Screening crystals of space group Pm by their minimum optical phonon frequency

In this example we ask which of 14 crystals of space group Pm has a minimum optical phonon frequency of 112.8 cm⁻¹, within 5.0 cm⁻¹. The minimum optical phonon frequency is calculated for one candidate at a time, using PET-OMAD-S in UPET.

The table below lists the bulk modulus of each candidate, as known from earlier calculations.

| candidate | bulk modulus (GPa) |
|---|---|
| Sc4Al3GaN8 | 214.09 |
| ZrHf3Ti2N6 | 245.04 |
| GaSbAs2 | 27.41 |
| Ga2InBAs4 | 69.21 |
| Si5Ge6Sn | 70.45 |
| HfTi2NbSi8 | 137.84 |
| Ta2NbCN2 | 282.83 |
| ZnCd3Se4 | 53.35 |
| NbWMo2 | 241.48 |
| AlGa4In3Sb8 | 44.74 |
| BeCd2HgS4 | 64.43 |
| ZrPt3Si3Ge | 149.69 |
| Pt4Si3Ge | 180.22 |
| AlSb3As3P | 48.72 |

Within crystals of space group Pm, earlier results show that the minimum optical phonon frequency is mostly higher when the bulk modulus is higher. This observation guides the choice that follows.

Our starting candidate is AlGa4In3Sb8, whose minimum optical phonon frequency is found to be 24.9 cm⁻¹. This is too low, so we next choose a crystal with a higher bulk modulus: Sc4Al3GaN8, whose bulk modulus is 214.09 GPa. It gives 107.4 cm⁻¹. If we draw a straight line through the last two results, we expect the target near a bulk modulus of 225.17 GPa. The closest remaining crystal is NbWMo2 (241.48 GPa), which yields 142.3 cm⁻¹. At this point the search has no crystal to propose. With 112.8 cm⁻¹ as the goal, the results so far and the rule we followed indicate a bulk modulus between 214.09 GPa and 241.48 GPa for the wanted crystal. None of the remaining candidates has a value in that range. For reference, the closest result was that of Sc4Al3GaN8, at 107.4 cm⁻¹.